## Tuning the minimum direct gap of H3C4S2NO (P-1) by pressure

The aim was to find the pressure at which H3C4S2NO (P-1) has a minimum direct gap of 1.54 eV, to within 0.05 eV, using r2SCANh calculations in the unnamed code. The crystal structures had been relaxed beforehand with HSE06+D3. Calculations are available only at 0, 2, 4 and 6 GPa, so the answer is limited to these settings.

The first run, at 0 GPa, gives 1.96 eV. With the first run at an extreme setting giving too high a value, there was only one way to go, and 2 GPa was run next, giving 1.67 eV. The last step helped but did not go far enough, so 4 GPa, further along, came next and gave 1.43 eV. Between the neighbouring settings 2 GPa and 4 GPa the result crosses the target of 1.54 eV, but neither lies within the tolerance, so no available setting fits. Of the two, 4 GPa comes closest with 1.43 eV, and a linear estimate puts the target at about 3.1 GPa.

Taken together, the runs described above are shown in the table below in the sequence in which they were done.

```
pressure (GPa)  minimum direct gap (eV)
0                                  1.96
2                                  1.67
4                                  1.43
```